The aim was to find the biaxial strain in the (001) plane that brings the strain normal to the plane of BaSrZr2O6 (P4/mmm) to 0.465 %, within 0.100 %. The calculations used PET-OMAD-S in UPET 0.3.1. Runs can be performed at -2, -1, +1 and +2 %, and at no other setting.

The first run, at +1 %, gave -0.460 %. So far the result is too low. It is known that a crystal that is stretched in a plane usually gets thinner across it. The search therefore moves to -1 %. There the value is 0.494 %. This meets the tolerance. In total, the search required two runs.